The aim is to set the biaxial strain in the (11-20) plane so that NbN (NiAs type) reaches a volume per atom of 10.582 Å³, to within 0.010 Å³. Calculations with r2SCAN in the unnamed code are used for this. We can only run the calculations at -0.5, 0, +0.5 and +1 %.

At 0 %, the starting point, the value is 10.655 Å³. So far the value is too high. Since stretching a crystal usually gives it more volume, the search moves to -0.5 %. The result is 10.582 Å³. The result falls within the tolerance. No further runs are needed.